## A crystal with a set mean nearest-neighbour distance among crystals of space group P4/mmm that contain oxygen

12 crystals of space group P4/mmm that contain oxygen are candidates. Target mean nearest-neighbour distance: 2.1613 Å, within 0.0200 Å. Each is calculated in turn with PBE in VASP 6.6.1.

Each candidate with its known mean atomic mass:

| candidate | mean atomic mass (u) |
|---|---|
| Ba3TaSn2O9 | 65 |
| TiMnPb2O6 | 61 |
| BaSrO2 | 64 |
| Ba3HfPb2O9 | 77 |
| Ba3CaSb2O | 102 |
| Ba3CaAs2O | 88 |
| Mn2ZnCdO4 | 44 |
| Ca2NbBiO6 | 48 |
| Hf3GeO8 | 61 |
| Sr2Ti3PbO9 | 45 |
| ZrNbO4 | 41 |
| Sr2NbPO6 | 40 |

Among crystals of space group P4/mmm that contain oxygen, a higher mean atomic mass has mostly gone with a larger mean nearest-neighbour distance in earlier results. The choice follows this.

1. Ba3CaAs2O first: 2.7542 Å.
2. To bring the result down, Mn2ZnCdO4 was tried, having a lower mean atomic mass of 44 u. It gives 2.2704 Å.
3. The result is too high, so Sr2NbPO6 follows, its mean atomic mass lower at 40 u. Result 2.1367 Å.
4. Linear estimate from the last two results: mean atomic mass about 41 u. Closest remaining is ZrNbO4, at 41 u, giving 2.1803 Å.

This crystal lies within tolerance of the target, and the search is complete.